The task is to find the biaxial strain in the (001) plane at which the band gap of NaLi4Ag3S4 (P-43m) reaches 2.024 eV, within 0.001 eV. We answer this with HSEsol calculations in VASP. The relaxation of the structures was carried out with PBE, before the calculations reported here. The available settings are -1, 0, +1 and +2 %. Calculations at any other setting cannot be requested.

A first run at 0 % yields 2.022 eV. That falls short of the target. To learn which way to move, we run a second calculation at +2 % and obtain 1.921 eV. The result moved away from the target. A run on the other side, at -1 %, gives 2.025 eV. That is close enough to 2.024 eV to fall within the tolerance, and the search stops after three runs.

The runs from this workflow are gathered in the table below, in the order of execution.

| strain (%) | band gap (eV) |
|---|---|
| 0 | 2.022 |
| 2 | 1.921 |
| -1 | 2.025 |